### Selecting among crystals that contain antimony by longitudinal speed of sound

The question here is which of 12 crystals that contain antimony has a longitudinal speed of sound of 5.20 km/s, within 0.08 km/s, with the longitudinal speed of sound calculated for one candidate at a time at the PBE level in VASP. The table below lists the mean nearest-neighbour distance of each candidate, taken from earlier calculations.

```
candidate,structure,mean nearest-neighbour distance (Å)
InSb,zinc blende,2.87
MgPtSb,half-Heusler,2.75
AlInSbP,Pmm2,2.55
Al3InSb4,Pmm2,2.72
AlIn3Sb2P2,Amm2,2.60
AlGaBiSb,Pmm2,2.73
Al2Ga2SbAs2P,Amm2,2.46
Mg3Sb2,P-3m1,2.90
Na4Au2SbAs,Amm2,2.83
AlGaIn2Sb4,Cm,2.74
BaZnSbF,P4/nmm,2.73
AlGaSbP,R3m,2.47
```

For crystals that contain antimony, earlier results show that the mean nearest-neighbour distance and the longitudinal speed of sound mostly move in opposite directions, with a larger mean nearest-neighbour distance usually coinciding with a lower longitudinal speed of sound, and the search made use of this.

AlInSbP is taken as the first candidate and yields 4.60 km/s. The value lies below the target, which points to a candidate whose mean nearest-neighbour distance is smaller. For Al2Ga2SbAs2P, with 2.46 Å, the result is 5.16 km/s. The crystal thus satisfies the requirement, and the search concluded after two runs.